Setting the share of Bi replaced by As for a target density in Bi (R-3m)

Calculations with r2SCAN+D3(BJ) in VASP are used to find the share of Bi replaced by As at which the density of Bi (R-3m) comes to 9.662 g/cm³, within 0.200 g/cm³. The available runs cover 0, 12.5, 62.5 and 100 % and nothing in between.

We start at 12.5 % and obtain 9.334 g/cm³.
To see which way the value moves after a first result that is too low, we add a run at 0 % and obtain 9.747 g/cm³.
With the target reached within the tolerance, no further runs are needed. In total the search took two runs.
Between the runs, interpolation puts the exact value of 9.662 g/cm³ at about 2.6 %.